For AlB2PN2 (P3m1), the aim is to find the biaxial strain in the (0001) plane at which the in-plane stress comes to -3.571 GPa, within 0.700 GPa, using LAK calculations in VASP 6.6.1. Within this work, runs are possible at -1.5, -0.75, +0.75 and +1.5 % and at no other settings.

With -1.5 % as the first setting, the result is -7.797 GPa. It is known that more stretching needs more tensile stress. With the present value too low, the next run therefore uses +0.75 %, which yields 3.486 GPa. Drawing a straight line through the last two results puts the target at about -0.66 %, so the next run is at -0.75 %, the nearest setting available. It gives -3.751 GPa. With this value inside the tolerance, the search is complete after three runs.